Solution sheet: share of Sb replaced by As and the volume per atom of GaSb (zinc blende)

The target is a volume per atom of 28.54 Å³ for GaSb (zinc blende), within 0.30 Å³. The setting to vary is the share of Sb replaced by As. Each run uses PET-OMat-S in UPET 0.3.1. We can run the calculation at 0, 25, 50, 75 and 100 % only.

We begin at 50 % and get 26.87 Å³. Too low, and one run gives no direction. A second run follows at 75 %. It gives 25.35 Å³. Draw a straight line through the last two results. It meets the target near 23 %. So the next run is at 25 %, which gives 28.41 Å³. This is within the tolerance. The search ends.

For reference, the table below shows each run in turn.

| share replaced (%) | volume per atom (Å³) |
|---|---|
| 50 | 26.87 |
| 75 | 25.35 |
| 25 | 28.41 |